Finding the biaxial strain in the (001) plane that gives Al5GaAs6 (Pmm2) a target mean nearest-neighbour distance

Which biaxial strain in the (001) plane brings the mean nearest-neighbour distance of Al5GaAs6 (Pmm2) to 2.474 Å within 0.002 Å? PBEsol runs in VASP decide it. Choice of setting is restricted to -1.2, 0, +1.2 and +2.4 %.

Start at 0 %, giving 2.458 Å. Stretching a crystal usually moves its atoms apart. With the value too low, this points to +1.2 %, which gives 2.468 Å. The last two points, joined by a straight line, give about +1.9 %. Closest available is +2.4 %, giving 2.478 Å. The search ends with no setting in tolerance. The results for the neighbouring settings +1.2 % and +2.4 % bracket the target of 2.474 Å. +2.4 % comes closest, at 2.478 Å. Interpolating linearly between them gives about +1.9 %.